At what pressure does the Poisson's ratio of LiH (rock salt) reach 0.18, within 0.01? To be settled by LDA calculations in Quantum ESPRESSO. We are restricted to 0, 5, 10 and 20 GPa. Any other setting cannot be run.

Starting at 10 GPa gives 0.14. Result below target, direction not yet known. A further run at 20 GPa gives 0.18. Inside the tolerance, so search finished. Total: two runs.